### Finding the strain along [0001] under uniaxial stress at which ZnCO3 (R-3c) reaches a wanted band gap

Using SIESTA 5.4.2 with AM05, we search for the strain along [0001] under uniaxial stress at which the band gap of ZnCO3 (R-3c) equals 3.863 eV, allowing 0.006 eV. Runs can be performed at -3.6, -2.4, -1.2 and 0 %, but not at any intermediate setting.

Starting at 0 %, we obtain 3.752 eV. Our first choice was an extreme setting, and its result was too low. All remaining candidates therefore lie on one side, and −2.4 % comes next, with a result of 3.829 eV. Drawing a straight line through the latest two points puts the target near −3.5 %. At −3.6 %, the closest setting, the result is 3.866 eV. That result meets the target of 3.863 eV within the tolerance, and we stop after three runs.